The task is to pick, from 14 crystals of four elements, one with a formation energy of -0.458 eV/atom, allowing 0.070 eV/atom either way. The formation energy of each candidate is calculated with optB88-vdW in SIESTA, one at a time. We do not need to calculate the mean atomic mass, because it is already known for all candidates, and the table lists it.

| candidate | structure | mean atomic mass (u) |
|---|---|---|
| Mg2Cd2TeS3 | P3m1 | 62.15 |
| GeBiSbTe4 | Cm | 130.54 |
| AlNiRhIr | R3m | 95.20 |
| K2SrSb2O7 | I4/mmm | 43.44 |
| HfAlRu3N3 | P-6m2 | 68.84 |
| LiLu4InS8 | F-43m | 77.01 |
| Rb2Pt3Se2S2 | Fmm2 | 108.69 |
| Ca2TiMoO6 | Fm-3m | 32.00 |
| Ge2Bi4Te5Se3 | R3m | 132.58 |
| Ni3Pt2MoSi6 | P4mm | 69.22 |
| MgAgPdSn | F-43m | 89.33 |
| Hf2Te2SeS | P3m1 | 120.54 |
| Ni3Pd2PtSi3 | Pm | 74.25 |
| TiSnAs2S2 | Imm2 | 63.42 |

Our choice was guided by earlier results for crystals of four elements, which show that those with a higher mean atomic mass mostly also have a higher formation energy. The first candidate is Ni3Pt2MoSi6, and its formation energy comes out as -0.332 eV/atom. We need to bring the value down, so the next crystal should have a lower mean atomic mass. We pick TiSnAs2S2 (63.42 u) and get -0.571 eV/atom. That is too low. The next candidate should have a higher mean atomic mass, so we choose HfAlRu3N3, with 68.84 u, and obtain -0.453 eV/atom. With this result the crystal meets the requirement, and the search stops.